The task is to find the shear strain between [110] and [001] at which Sc4ZnCdO8 (F-43m) has a band gap of 2.863 eV. A deviation of 0.006 eV is allowed. Each run uses PBEsol in VASP. Settings in between cannot be run. The allowed settings are 0, +1.5, +3 and +4.5 %.

The first run is at 0 %. It gives 2.983 eV. The first run sits at one end of the available settings. Its value is too high. Settings on one side remain to be tried. Next comes +3 %, with a result of 2.912 eV. The last two runs give a linear estimate of about +5.1 %. The nearest available setting is +4.5 %. There we get 2.865 eV. This value is close enough to the target. No further runs are needed.